We search for the share of Al replaced by Ga at which the Debye temperature of Al2O3 (R-3c) reaches 1018 K within 20 K, computing each run with PBEsol in VASP. The setup permits runs at 0, 25, 50, 75 and 100 %. No intermediate or further settings enter the calculation.

At 25 %, the first calculation yields 867 K.

This is too low, and one run does not show which way to go, so we make a second run at 50 %. It gives 766 K.

The direction is wrong. We switch to the other side with a run at 0 %, which yields 1008 K.

With this result inside the tolerance around the target of 1018 K, the search concludes after three runs.